Finding the strain along [11-20] under uniaxial stress that gives CoNiMo2Si2 (R-3m) a chosen volume per atom

The aim is a volume per atom of 14.208 Å³ for CoNiMo2Si2 (R-3m), within 0.004 Å³, and the setting to vary is the strain along [11-20] under uniaxial stress. Each run is a PBEsol calculation in GPAW. Runs are possible at -1.5, -0.75, 0, +0.75 and +1.5 %, and at no other settings.

My first calculation is at 0 %. It gives 14.248 Å³. Since the value is too high and stretching a crystal usually gives it more volume, I shift to -0.75 %. The result there is 14.227 Å³. Drawing a straight line through the last two results, I expect the target near -1.43 %. I take the closest available setting, -1.5 %, and get 14.210 Å³. The result lies within the tolerance of the target, so I am done after three runs.